# Search over biaxial strain in the (010) plane for a target mean nearest-neighbour distance of MgPb2Se2S (Immm)

It is to be determined at which biaxial strain in the (010) plane the mean nearest-neighbour distance of MgPb2Se2S (Immm) is 2.8404 Å, with a tolerance of 0.0040 Å. PBEsol calculations in VASP are used for this. The runs are limited to 0, +1, +2 and +3 %, and no other settings can be calculated.

A first run was made at 0 %, giving 2.7912 Å. The result so far is too low. Given that stretching a crystal usually moves its atoms apart, the appropriate next setting is +2 %, and the value obtained with it is 2.8405 Å. With 2.8405 Å at +2 %, the target is reached within the tolerance after two runs.